The task: find the biaxial strain in the (0001) plane at which AlCuAsCl (R3m) has an in-plane stress of 1.52 GPa, to within 0.30 GPa. We compute with PBEsol+U in VASP. The set of possible settings consists of -2.4, -1.2, +1.2 and +2.4 % and nothing in between.

We start at +2.4 % and obtain 2.69 GPa. We know that more stretching needs more tensile stress. With the current value too high, this points to −1.2 %, which yields −1.50 GPa.

Through the last two results, a straight line hits the target near +1.4 %. At +1.2 %, the nearest setting we can use, we get 1.40 GPa. We accept this result, since it falls within the tolerance around the target 1.52 GPa. The search ends after three runs.